The task is to find the biaxial strain in the (001) plane at which Nb3Sn (Pm-3n) has a density of 8.67 g/cm³, to within 0.01 g/cm³. The density is calculated with r2SCAN in VASP. Only the settings 0, +1, +2 and +3 % are available for the runs, so the answer has to be one of these.

Starting at 0 %, we obtain 8.85 g/cm³. It is known that stretching a crystal usually lowers its density. Since the value so far is too high, this points the search toward +2 %, and that setting gives 8.67 g/cm³. No more runs are needed, since this result is within the tolerance of the target.